This search targets a mean nearest-neighbour distance of 3.028 Å, within 0.003 Å, for CdI2 (P-3m1). The variable is the biaxial strain in the (0001) plane, and PBE+D3(BJ) calculations in Quantum ESPRESSO supply each value. We restrict the runs to -3, -1.5, 0, +1.5 and +3 %, and no intermediate settings are computed.

Starting at 0 %, we find 2.998 Å. The value so far is too low. Since stretching a crystal usually moves its atoms apart, the search moves to +3 %, which gives 3.027 Å. This is within the tolerance of the target value, so the search ends.